At what biaxial strain in the (11-20) plane does the strain normal to the plane of KNiP3O9 (R3) reach -0.370 %, within 0.080 %? Calculations with CHGNet 0.3.0 in the chgnet package answer this question. The available runs are limited to -1.5, -0.75, +0.75 and +1.5 %.

We begin at +1.5 %. The result is -0.762 %. The value so far is too low. It is known that a crystal that is stretched in a plane usually gets thinner across it. The next setting is therefore +0.75 %, on the side this points to. It gives -0.390 %. This value is close enough to the target of -0.370 %. No further run is needed.